Problem: at which pressure does the lattice parameter c of ZrNb5N6 (R32) reach 16.770 Å, within 0.005 Å? Calculations with r2SCAN in VASP 6.6.1 answer this. Admissible settings: 0, 1.5, 3 and 6 GPa. No intermediate values can be computed.

Starting at 0 GPa gives 16.821 Å. The current result is too high. It is known that pressure usually shortens the lattice parameters. The search therefore moves to 1.5 GPa, which yields 16.794 Å. A line through the last two points meets the target at about 2.8 GPa. The run at 3 GPa, the nearest setting, yields 16.769 Å. The deviation from the target 16.770 Å is within the tolerance. The search ends here.